Among 11 films with (001) faces that contain indium, a crystal with a surface energy of 0.5 J/m² is sought, with a tolerance of 0.1 J/m². Each candidate is calculated in turn, using PBEsol in GPAW 26.7.0.

For each candidate, the mean nearest-neighbour distance is available from earlier calculations. The table that follows gives these values.

```
candidate       crystal structure    film  mean nearest-neighbour distance (Å)
ScInN2(001)              I4_1/amd   4.5 Å                                2.189
Ca3In2As4(001)               Pnnm   6.5 Å                                2.752
InBi(001)                  P4/nmm  19.5 Å                                3.072
Sc4InN5(001)                 I4/m   6.8 Å                                2.189
InS(001)                     Pnnm   3.9 Å                                2.520
InI(001)                     Cmcm   9.4 Å                                3.162
NbInO4(001)                  P2/c  10.3 Å                                1.924
In(001)                      Cmce   5.1 Å                                2.826
GaIn2(001)                 I4/mmm  18.9 Å                                3.061
GaInS3(001)                  C2/m  14.0 Å                                2.354
GaInBi2(001)                P-4m2  14.3 Å                                2.993
```

Earlier results for films with (001) faces that contain indium point to a relation between mean nearest-neighbour distance and surface energy. A larger mean nearest-neighbour distance mostly comes with a lower surface energy. The search is guided by this relation.

1. Beginning with Sc4InN5(001), the calculated surface energy is 1.2 J/m².
2. Since the result is too high, GaInBi2(001) is chosen next for its larger mean nearest-neighbour distance of 2.993 Å. It yields 0.3 J/m².
3. A straight line through the last two results puts the target at a mean nearest-neighbour distance of about 2.814 Å. Of the crystals left, In(001) comes nearest (2.826 Å) and gives 0.5 J/m².

The result meets the target of 0.5 J/m² within the tolerance. This crystal is the one sought, and the search ends after three runs.